Calculations with PBEsol in GPAW are used to find the thickness of a film with (110) faces at which CaC2 (I4/mmm) has a band gap of 1.348 eV, to within 0.007 eV. Prior to these calculations, the structures had been relaxed with r2SCAN. Calculations are available for 8.1, 10.8, 13.5 and 16.2 Å only.

A first run at 8.1 Å gives 1.498 eV. The first run was made at the extreme setting and gave a value that is too high, so only settings on one side remain. The next run, at 13.5 Å, gives 1.375 eV. The direction was correct, though the target was not yet reached. At 16.2 Å, further along, 1.348 eV is obtained. With this, the tolerance is satisfied. In total, three runs were made.